Here we search 9 crystals that contain vanadium for one whose bulk modulus comes to 317.18 GPa within 6.00 GPa. Calculations with HISS in the unnamed plane-wave code are run for one candidate at a time. The table below lists the volume per atom for each candidate, taken from earlier calculations.

```
candidate  structure  volume per atom (Å³)
V6SnSb          Pm-3                 14.46
Ta3VC4         Pm-3m                 10.44
Ti2VC3          Immm                  9.38
VSnO4           Cmmm                 10.63
V6GeSn          Pm-3                 13.82
Nb3V3CoRh         R3                 14.56
TaV3C4         Pm-3m                  9.26
HfVSn2O8        Immm                 11.41
LuScV2O8       I-4m2                 12.10
```

A useful guide here comes from earlier results for crystals that contain vanadium. In these, a larger volume per atom is mostly found together with a lower bulk modulus, and we chose candidates accordingly.

The first candidate is VSnO4, and its bulk modulus comes out as 266.34 GPa. This is too low, so we next take a crystal with a smaller volume per atom: Ti2VC3, whose volume per atom is 9.38 Å³. It gives 316.81 GPa. This crystal fulfils the target of 317.18 GPa. It is the one we were looking for, found after two runs.